# Dependence of the volume per atom of SrTiO3 (cubic perovskite) on strain along [001] under uniaxial stress

This section determines the strain along [001] under uniaxial stress at which the volume per atom of SrTiO3 (cubic perovskite) reaches 12.384 Å³, within 0.010 Å³. The question is answered by calculations with PBE in GPAW 26.7.0. The set of permitted settings comprises -1, 0, +1 and +2 % and nothing beyond these.

The search begins at −1 %, where the result is 12.191 Å³. It is known that stretching a crystal usually gives it more volume. As the value at this stage is too low, the search proceeds to 0 %, which gives 12.255 Å³. A linear estimate based on the last two results places the target near +2.0 %. The run is therefore made at +2 %, the closest available setting, and yields 12.386 Å³. With this result the target of 12.384 Å³ is met within the tolerance, and the search is complete.